Which of 12 crystals of space group P-6m2 that contain tin has a Debye temperature of 264 K, within 8 K, is determined by calculating the Debye temperature for one candidate at a time with PET-OMat-S in UPET.

The mean atomic mass is already known for each candidate and is listed below.

```
candidate    mean atomic mass (u)
AgSn3                      116.00
Mn6InSn                     70.39
Mn2CoCuGeSn                 70.62
AlCu12Sn3                   71.60
GaCu6Sn                     71.21
InCu2Sn                     90.16
Al2NiAgSn2                  76.32
V3Mn3Sn2                    69.38
Mn6GaSn                     64.76
Al2AgSn2Sb                  86.84
Mn6AlSn                     59.42
SrAlSn                      77.77
```

A trend is known from earlier results for crystals of space group P-6m2 that contain tin: a higher mean atomic mass mostly goes with a lower Debye temperature. It is applied here to guide the choice.

The first candidate is Mn6AlSn, with a calculated Debye temperature of 382 K. With the result too high, SrAlSn is calculated next, as its mean atomic mass of 77.77 u is higher. The value obtained is 266 K. The crystal sought is thereby found, and no further candidates are examined.